At which biaxial strain in the (110) plane does the density of CdO (rock salt) come to 7.85 g/cm³, within 0.01 g/cm³? Calculations with r2SCAN-L in VASP 6.6.1 are used to answer this. Results can be obtained for -1, 0, +1 and +2 %, and for no setting in between or beyond.

A first run at 0 % yields 8.01 g/cm³. The value so far is too high. Since stretching a crystal usually lowers its density, the next setting is +1 %, which gives 7.93 g/cm³. A linear estimate based on the last two runs gives roughly +2.0 %. The next run uses +2 %, nearest to that, and yields 7.85 g/cm³. This meets the target within the tolerance. The search ends after three runs.